## Crystals that contain silicon: selection by product of resistivity and mean free path

For 13 crystals that contain silicon, the question is which one reaches a product of resistivity and mean free path of 19.9 ×10⁻¹⁶ Ω m² within 0.4 ×10⁻¹⁶ Ω m². One candidate after another is calculated with r2SCAN, using VASP 6.6.1. For each candidate, the Fermi velocity is known from earlier calculations and is given here.

| candidate | structure | mean Fermi velocity (×10⁵ m/s) |
|---|---|---|
| IrRuSiGe | P4mm | 5.43 |
| SrSi2 | P6/mmm | 6.65 |
| TaWSiC | Pmm2 | 4.16 |
| TiNbSiGe | Cmm2 | 4.52 |
| WSiC2 | R3m | 3.50 |
| VWSiC | Pmm2 | 2.85 |
| MoSiC2 | R3m | 3.19 |
| Y2Si | R-3m | 2.77 |
| TaSiC2 | R3m | 3.79 |
| TaSiC2 | P3m1 | 3.39 |
| WMoSiN | Pmm2 | 3.95 |
| WSiC | I4mm | 4.99 |
| WMoSiGe | Pmm2 | 4.31 |

Previous results show a trend within crystals that contain silicon: a higher Fermi velocity mostly goes with a smaller product of resistivity and mean free path. The search uses this to choose.

First in line is WMoSiN. Its calculated product of resistivity and mean free path is 15.2 ×10⁻¹⁶ Ω m².

Too low a result leads to Y2Si, a candidate with a lower Fermi velocity (2.77 ×10⁵ m/s). The calculation gives 25.3 ×10⁻¹⁶ Ω m².

A linear estimate puts the target at a Fermi velocity of about 3.40 ×10⁵ m/s. Of the remaining crystals, TaSiC2 (P3m1) is nearest, at 3.39 ×10⁵ m/s, and it yields 14.6 ×10⁻¹⁶ Ω m².

The last two results, on a straight line, point to a Fermi velocity near 3.08 ×10⁵ m/s. Among the candidates not yet calculated, MoSiC2 (3.19 ×10⁵ m/s) lies nearest and gives 20.2 ×10⁻¹⁶ Ω m².

In total four runs were needed to find the crystal that was looked for.